Searching among crystals that contain hafnium for a wanted minimum direct gap

Among 12 crystals that contain hafnium, one with a minimum direct gap of 0.494 eV is wanted. Results within 0.100 eV count as a match. The minimum direct gap comes from LDA calculations in VASP, done for one candidate after another. For each candidate, the formation energy is already known from earlier work. The table shows these values.

| candidate | formation energy (eV/atom) |
|---|---|
| HfTi2Pb3O9 (Cmmm) | -2.7426 |
| HfSnPb2O6 (P4/mmm) | -2.3115 |
| HfGeSn2O8 (Cmm2) | -2.4936 |
| HfTiO4 (P2_1/c) | -3.6784 |
| Sr2ZrHfS2O4 (I4/m) | -3.0365 |
| HfSiGeSnO8 (P-1) | -2.7005 |
| HfTiC2 (P6_3mc) | -0.3365 |
| HfAl2PbO6 (R32) | -2.9983 |
| Ba2ZrHfO6 (Fm-3m) | -3.7460 |
| Hf3Si5C8 (P-4) | -0.0474 |
| Hf3TiO8 (P-4m2) | -3.7978 |
| BaSrHf2O6 (Fm-3m) | -3.7815 |

Among crystals that contain hafnium, a higher formation energy mostly goes with a smaller minimum direct gap. This is known from earlier results. It helps us choose the next candidate. For the first run, I chose HfSnPb2O6. Its calculated minimum direct gap is 2.447 eV. The value lies above the target. A crystal with a higher formation energy is therefore next. This is Hf3Si5C8, at -0.0474 eV/atom. The result is 0.388 eV. I drew a straight line through the last two results. It meets the target at a formation energy of roughly -0.1640 eV/atom. HfTiC2 is nearest to this, with -0.3365 eV/atom, and gives 0.512 eV. The target of 0.494 eV is met within the tolerance. The search over crystals took three runs.